We have 12 crystals of three elements and want the one whose density is 5.853 g/cm³, give or take 0.200 g/cm³. Each candidate is calculated separately with PW91 in ABINIT 10.8.3. Here are the candidates with their mean atomic mass, which is known beforehand.

| candidate | structure | mean atomic mass (u) |
|---|---|---|
| ZrTiO4 | I-4m2 | 34 |
| Al3AsP2 | P3m1 | 36 |
| ZnHgSe2 | R3m | 106 |
| Na3LiH4 | Pm-3m | 10 |
| ScNbO4 | P-4m2 | 34 |
| KNbO3 | Amm2 | 36 |
| CuAgCl2 | P4/mmm | 61 |
| Si4GeC3 | P6_3mc | 28 |
| PbZrO3 | cubic perovskite | 69 |
| NaLiH2 | P4/mmm | 8 |
| Al4AsP3 | Amm2 | 34 |
| MgCuSb | half-Heusler | 70 |

Among crystals of three elements, a higher mean atomic mass has mostly gone together with a higher density in earlier results, and we can use that to pick candidates.

Starting with ScNbO4, the result is 5.173 g/cm³.

That is too low, so the next candidate should have a higher mean atomic mass: Al3AsP2, with 36 u. It gives 2.776 g/cm³.

That goes against the rule of thumb: Al3AsP2 is further from the target, so the mean atomic mass alone doesn't decide it. We are below the target, so I chose MgCuSb, which has a higher mean atomic mass (70 u). The calculation gives 5.717 g/cm³.

So this crystal is the one, found after three runs.